We searched for the biaxial strain in the (0001) plane at which AlGaO3 (R3c) had a mean nearest-neighbour distance of 1.899 Å, allowing a deviation of 0.002 Å. All runs used LDA in VASP. We could only run calculations at 0, +1.2, +2.4 and +3.6 %, so we limited the search to these settings.

At 0 %, the first calculation gave 1.871 Å.

At this point the value was too low. We knew that stretching a crystal usually moves its atoms apart, so we chose +2.4 % as the next setting, on the side that this pointed to. It gave 1.898 Å.

This was within the tolerance, so the search stopped here.